# Which strain along [0001] under uniaxial stress brings SiC (R3m) to the wanted volume per atom?

We calculate the volume per atom of SiC (R3m) with PET-OMat-S in UPET 0.3.1 at several values of the strain along [0001] under uniaxial stress, and stop when it reaches 10.55 Å³ within 0.01 Å³. At present the workflow accepts just the settings -0.75, 0, +0.75 and +1.5 %.

The first result is 10.48 Å³, at 0 %.

The result so far is too low. Since stretching a crystal usually gives it more volume, the search moves to +0.75 %, which gives 10.55 Å³.

The result matches 10.55 Å³ within the tolerance, and the search stops after two runs.